To find a crystal among 12 crystals of space group Cm with a mean nearest-neighbour distance of 2.5890 Å (within 0.0400 Å), I calculated candidates one at a time using PBE in the unnamed code. The mean atomic mass is already known for every candidate, as listed below.

| candidate | mean atomic mass (u) |
|---|---|
| GaIn5Sb6 | 114.5 |
| W5Mo2C7 | 85.4 |
| ScBN2 | 20.9 |
| Fe4NiPd3B8 | 43.0 |
| Al4As2PN | 37.8 |
| SbAs6P5 | 60.5 |
| SiGe5Sn6 | 92.0 |
| HfTiGe2O8 | 41.6 |
| Al6SbAs3P2 | 47.5 |
| GePb3TeSe3 | 132.3 |
| ZnCd3Se2S2 | 78.1 |
| Al4SbAs2P | 51.3 |

Going by earlier results for crystals of space group Cm, those with a higher mean atomic mass mostly have a larger mean nearest-neighbour distance. This guides which one to try.

A first run on Al4As2PN yields 2.1749 Å. Too low. Moving to a higher mean atomic mass, the next candidate is ZnCd3Se2S2 at 78.1 u, giving 2.5072 Å. Based on a straight line through the previous two results, a mean atomic mass of about 88.0 u should do it. That makes W5Mo2C7 (85.4 u) the best choice left, and it gives 2.2010 Å. Here W5Mo2C7 breaks the rule of thumb, moving away from the target, so more than mean atomic mass matters. With the last result too low, GaIn5Sb6 follows (mean atomic mass 114.5 u, which is higher), and it gives 2.7970 Å. From a linear estimate, the target should be near a mean atomic mass of 104.3 u. Among the remaining crystals, SiGe5Sn6 (92.0 u) is closest and gives 2.5978 Å. This crystal matches 2.5890 Å within tolerance, which ends the search.